We have 11 crystals that contain germanium and want the one whose mean nearest-neighbour distance is 2.057 Å, give or take 0.030 Å. Using PET-OMAD-S in UPET, we compute the mean nearest-neighbour distance candidate by candidate.

Here are the candidates with their known mean atomic mass:

\begin{tabular}{lr}
\hline
candidate & mean atomic mass (u) \\
\hline
ZrSi6Ge3C4 (R3m) & 38 \\
SiGe2 (I4\_1/amd) & 58 \\
HfSi2Ge3 (Cm) & 75 \\
Cr3Ge (Pm-3n) & 57 \\
Ge2BiSbTe5 (Cm) & 124 \\
CsGeCl3 (cubic perovskite) & 62 \\
Ta2Si3Ge (Amm2) & 86 \\
Sc2Ge (P6\_3/mmc) & 54 \\
K2GeSnSb2 (P3m1) & 86 \\
SiGe5Sn2 (R3m) & 79 \\
GeSn4C5 (R3m) & 61 \\
\hline
\end{tabular}

For crystals that contain germanium, earlier results suggest a simple rule: a higher mean atomic mass mostly means a larger mean nearest-neighbour distance. We follow it here.

The first candidate is Cr3Ge, and its mean nearest-neighbour distance comes out as 2.330 Å.

That is too high, so next we take a crystal with a lower mean atomic mass: ZrSi6Ge3C4, whose mean atomic mass is 38 u. It gives 2.062 Å.

Close enough to 2.057 Å. This crystal is the one we were after.